Calculations with PBE in the unnamed plane-wave code locate the share of P replaced by As at which the lattice parameter a of AlInP2 (P-4m2) comes to 4.085 Å, accepting a deviation of 0.008 Å. We compute this quantity only at 0, 25, 50, 75 and 100 %.

The search begins at 100 %, which yields 4.202 Å. The search starts at one end of the range, where the value turns out too high. The remaining settings all lie on one side, and the run with 75 % returns 4.161 Å. Drawing a straight line through the two latest results places the target at about 29 %. At the nearest setting, 25 %, we find 4.083 Å. The result meets the tolerance, and no further runs are needed.